## The share of Cu replaced by Li at which NaTiCu3Se4 (P-43m) reaches a target formation energy

The aim is to find the share of Cu replaced by Li that gives NaTiCu3Se4 (P-43m) a formation energy of -0.855 eV/atom, to within 0.030 eV/atom. We run calculations with PBE in VASP 6.6.1 to find it. Only the following settings are possible for the runs: 0, 33.3, 66.7 and 100 %.

The first run is at 100 %. It gives -1.210 eV/atom. The search started at one end of the range, and the result was too low. That leaves only the settings on one side. I chose 33.3 % for the next run. The result was -0.876 eV/atom. With 33.3 % we get -0.876 eV/atom, which meets the target. The search is finished after two runs.